The question was at which biaxial strain in the (001) plane the electronic permittivity of AlAs (zinc blende) comes to 9.754, within 0.010. We answered it with PBE calculations in Quantum ESPRESSO. Only the settings -1.5, -0.75, 0, +0.75 and +1.5 % can be computed.

A first calculation at 0 % yielded 9.613. Since one run alone gives no direction and the value was too low, a second run followed at −0.75 %. It yielded 9.562. A linear estimate from the last two runs places the target near +2.07 %. We used the nearest available setting, +1.5 %, and obtained 9.759. This lies within the tolerance of the target value. No further runs are needed.